The aim is to find the strain along [0001] under uniaxial stress at which Pt (hcp) has a density of 20.34 g/cm³, to within 0.01 g/cm³. Calculations use MACE-MPA-0 in MACE 0.3.16. Runs are possible only at -1.5, -0.75, 0, +0.75 and +1.5 %.

First run: +1.5 %, giving 20.29 g/cm³.

The current result is too low. It is known that stretching a crystal usually lowers its density. This points to +0.75 %, which gives 20.35 g/cm³.

This is within the tolerance, so the search ends.

By interpolation, a value of exactly 20.34 g/cm³ corresponds to about +0.875 %.